Among 15 crystals that contain antimony, we look for one whose band gap lies within 0.1 eV of 0.8 eV. The calculations use GPAW 26.7.0 at the HSE06@PBE level, one candidate at a time. All structures were first relaxed with PBEsol and then used unchanged in the calculations. For all candidates, the mean atomic mass is available in advance:

```
candidate     structure  mean atomic mass (u)
Y3SbO6               R3                  48.4
AlGa7Sb8          P-4m2                  93.1
Ca4SbPO            Cmcm                  47.0
Li3SbO4          I4/mmm                  25.8
Ta3SbO10           Pmm2                  58.9
Al2GaSbP2         I-4m2                  51.2
AgSbF4           Pmn2_1                  50.9
CsKAgSbCl6        F-43m                  61.4
Sb2O5              Cmcm                  46.2
AlGa7Sb2As5P         Pm                  72.8
AlSbO4           P3_121                  35.5
Al5GaSb6           P31m                  77.9
SrPbSb4O12        P-31m                  54.1
KSbF6          P4_2/mcm                  34.4
B8Sb4AsP3         I-4m2                  46.3
```

The search draws on a trend seen in earlier results for crystals that contain antimony, where a higher mean atomic mass mostly comes with a smaller band gap. The calculation for Ta3SbO10, the first candidate, yields a band gap of 2.9 eV. As the value exceeds the target, a crystal with a higher mean atomic mass is chosen next. This is Al5GaSb6, at 77.9 u, and the result is 1.3 eV. The result lies above the target. We therefore move to a higher mean atomic mass and try AlGa7Sb8 (93.1 u), which gives 0.8 eV. That matches the target within the tolerance, and the search stops.